### A crystal with a chosen volume per atom from among crystals that contain phosphorus

Which of 11 crystals that contain phosphorus has a volume per atom of 10.24 Å³, within 0.50 Å³? We calculate the volume per atom one candidate at a time with GAM in VASP 6.6.1. For all candidates, the mean atomic mass is known in advance:

| candidate | structure | mean atomic mass (u) |
|---|---|---|
| GaP | rock salt | 50.35 |
| Cd2GeSnAsP3 | P1 | 73.00 |
| AlGaPN | I-4m2 | 35.42 |
| MgPbP2 | I-42d | 73.36 |
| Ga2PN | P4/mmm | 46.11 |
| Ga6Sb2AsP3 | P3m1 | 69.14 |
| Cd2Ge2AsP3 | C2 | 67.24 |
| AlIn4P5 | I-4m2 | 64.11 |
| Mn2FeP6C6 | P-31m | 28.24 |
| Al6Sb2AsP3 | P3m1 | 47.77 |
| CuPN2 | I-42d | 30.63 |

For crystals that contain phosphorus, earlier results suggest that the volume per atom is mostly larger where the mean atomic mass is higher, and the search follows this trend.

Ga2PN comes first, and its volume per atom is 13.82 Å³.

To bring the value down, the search moves to a lower mean atomic mass and takes CuPN2 (30.63 u), which gives 10.04 Å³.

This crystal fits the search, and no further candidates need to be checked.